Which of 8 films that contain arsenic has an ionisation energy of 5.605 eV, within 0.020 eV? The ionisation energy is calculated with r2SCAN+D3(BJ)-ATM in the unnamed code, one candidate at a time. The crystal structures were relaxed beforehand with PBE, a different method from the one used for these values. For each candidate, the band gap was obtained in earlier calculations. The values are collected here.

| candidate | crystal structure | film | band gap (eV) |
|---|---|---|---|
| Ga3As2P(100) | Imm2 | 4.0 Å | 2.0 |
| In3SbAs2(110) | – | 13 Å, Sb at the surface | 0.5 |
| AlInAs2(11-20) | R3m | 4.2 Å | 2.1 |
| Al5GaAs6(10-10) | P31m | 6.1 Å | 1.2 |
| Al2Ga3AsP4(11-20) | R3m | 3.9 Å | 2.3 |
| In3As2P(110) | – | 13 Å, P at the surface | 0.8 |
| Ga5As4P(11-20) | R3m | 8.1 Å | 1.4 |
| InAs(110) | – | 13 Å, As at the surface | 0.8 |

In earlier results for films that contain arsenic, crystals with a larger band gap mostly show a higher ionisation energy. That is the rule used here to select candidates.

First, In3SbAs2(110) is calculated, giving 4.750 eV.

The result is too low, so the search moves to a larger band gap. For Ga3As2P(100), with 2.0 eV, the value is 5.593 eV.

Here the search ends, since this is the crystal we wanted.